# Finding the uniaxial strain along z that gives ZnSiP2 (chalcopyrite) a chosen energy above the undeformed crystal

At which uniaxial strain along z does the energy above the undeformed crystal of ZnSiP2 (chalcopyrite) come to 4.5 meV/atom? The tolerance is 0.4 meV/atom. To answer this, I ran LDA calculations in the unnamed plane-wave code. The set of possible settings is +0.75, +1.5, +2.25 and +3 %, and no others can be run.

The first calculation is at +0.75 %. The result is 0.5 meV/atom. So far the result is too low. Since the energy rises as the crystal is deformed further, the next setting should be +1.5 %. The run with +1.5 % gives 1.9 meV/atom.

The result is closer to the target, but not close enough. I continued in the same direction to +3 %. There the result is 7.5 meV/atom. The target is bracketed by the runs at +1.5 % and +3 %. A run in between, at +2.25 %, gives 4.3 meV/atom. The result matches 4.5 meV/atom within the tolerance. So the search stops after four runs.